## The band gap of Ga5As4P (R3m) as a function of the biaxial strain in the (0001) plane

The question is at which biaxial strain in the (0001) plane the band gap of Ga5As4P (R3m) reaches 0.58 eV, within 0.01 eV. Calculations with PBEsol in VASP 6.6.1 provide the answer. Calculations are available only at 0, +0.5, +1 and +1.5 %, so the search is confined to these settings.

The search begins at 0 %, where the value is 0.62 eV. With the first run placed at one end of the range of settings and its result too high, the remaining candidates all lay on one side, and the following run, at +0.5 %, gave 0.58 eV. That result falls within the tolerance, which brought the search to an end.